Search over biaxial strain in the (0001) plane for a target mean nearest-neighbour distance of In5Sb4As (R3m)

The target is a mean nearest-neighbour distance of 2.833 Å for In5Sb4As (R3m), with a tolerance of 0.002 Å. The setting varied is biaxial strain in the (0001) plane, and each point is calculated with optB88-vdW in SIESTA. The accessible settings are limited to 0, +1.5, +3 and +4.5 %.

The first run, at +4.5 %, gives 2.846 Å. The current value is too high. It is known that stretching a crystal usually moves its atoms apart. Accordingly, +1.5 % comes next and yields 2.833 Å. This meets the target within the tolerance, which ends the search.